A transverse speed of sound of 4.703 km/s, within 0.090 km/s, is the target. The 10 candidates are crystals with the fcc structure, and each is calculated individually with SCAN in VASP 6.6.1. For each candidate, the mean nearest-neighbour distance is available from earlier calculations. The table that follows gives these values.

```
candidate  mean nearest-neighbour distance (Å)
Ag                                       2.883
Ru                                       2.650
Ti                                       2.895
Fe                                       2.405
Al                                       2.832
Ir                                       2.678
Zr                                       3.201
Ni                                       2.445
Pd                                       2.753
Cu                                       2.516
```

Earlier results for crystals with the fcc structure point to a relation between mean nearest-neighbour distance and transverse speed of sound. A larger mean nearest-neighbour distance mostly comes with a lower transverse speed of sound. The search is guided by this relation.

Beginning with Al, the calculated transverse speed of sound is 2.819 km/s.

Being below the target, this calls for a candidate with a smaller mean nearest-neighbour distance. Fe, at 2.405 Å, gives 4.723 km/s.

With this result, the target of 4.703 km/s is met within the tolerance. The crystal sought has thus been found.